I looked for a crystal with a density of 7.21 g/cm³, within 0.09 g/cm³, among 11 crystals that contain scandium, working through them one at a time with SevenNet-l3i5 in SevenNet 0.13.0.

The table below lists the mean atomic mass of each candidate, which was already known.

```
candidate,structure,mean atomic mass (u)
ScAuO3,C2/c,58.0
MgScZn2,Heusler,50.0
YSc2N3,P2_1/m,36.8
KScRu2O6,I-42m,38.2
Sc3Ti2N3O4,I-4m2,28.1
ScGaIn2N4,I-4,50.0
Sc3InN,Pm-3m,52.7
LaScO3,cubic perovskite,46.4
Sc3GaN4,R-3m,32.6
Sc3AlInN5,I4mm,34.7
NaScHf2O6,I-42m,52.1
```

The choice was guided by earlier results for crystals that contain scandium, where those with a higher mean atomic mass mostly also have a higher density. The search began with ScGaIn2N4, at 5.72 g/cm³. To bring the value up, the next candidate needed a higher mean atomic mass, so I took Sc3InN (52.7 u), which gave 4.89 g/cm³. Against expectation, the value for Sc3InN drifted away from the target, a sign that the mean atomic mass is not all that matters. I went on searching. To bring the value up, the next candidate needed a higher mean atomic mass, so I took ScAuO3 (58.0 u), which gave 7.18 g/cm³. That matches 7.21 g/cm³, so this crystal is the one the search was after.